The task is to pick, from 13 crystals that contain sulfur, a crystal whose volume per atom is 23.7 Å³, within 0.5 Å³. The volume per atom is computed with MACE-MPA-0 in MACE, one candidate after another. Here is the mean atomic mass of every candidate, which is already available.

| candidate | structure | mean atomic mass (u) |
|---|---|---|
| Zn2Cd2Te2SeS | Pmm2 | 90.2 |
| Cu2GeS3 | Cc | 49.3 |
| K2Pt4Se3S3 | Cm | 99.3 |
| Ba2SO | Pmma | 80.7 |
| AlAg2BS4 | I-4 | 47.7 |
| CaZrSO2 | P4/mmm | 39.1 |
| MgZn4CdS6 | C2 | 49.2 |
| Hg6TeSe2S3 | P3m1 | 132.1 |
| Zr3HfS8 | C222 | 59.1 |
| ZrSO | half-Heusler | 46.4 |
| KVCu3S4 | P-43m | 45.4 |
| Mg4As2S | P4/mmm | 39.9 |
| SrPbS2O8 | Pmc2_1 | 40.6 |

Earlier results for crystals that contain sulfur suggest that a higher mean atomic mass usually goes with a larger volume per atom, and we use that to guide the choice. I started with Cu2GeS3, whose volume per atom comes out as 18.7 Å³. The value is below the target. A crystal with a higher mean atomic mass is needed, so I took Ba2SO (mean atomic mass of 80.7 u), and it gives 27.0 Å³. Fitting a straight line to the last two results suggests a mean atomic mass of about 68.2 u. Among the remaining candidates, Zr3HfS8 (59.1 u) is nearest, and it gives 23.9 Å³. This crystal matches the target within tolerance, which ends the search.